The question here is simple: which strain along a shortest lattice vector under uniaxial stress gives ZrHf2Se2S4 (single layer) a band gap of 1.925 eV, to within 0.009 eV? We answer it step by step with HSE06@PBE calculations in GPAW 26.7.0. A separate method, r2SCAN, was used to relax the crystal structures before these calculations were run. Each calculation has to use one of the settings listed here: 0, +0.8, +1.6 and +3.2 %.

We begin at 0 %, which gives 1.853 eV. As the first run was made at an end of the range and fell short, there is just one direction left to explore. Trying +1.6 % gives 1.991 eV. Using a linear estimate based on the last two runs, the target should lie at about +0.83 %. We try +0.8 %, the nearest available setting, which gives 1.924 eV. That is close enough to the target of 1.925 eV, and we can stop.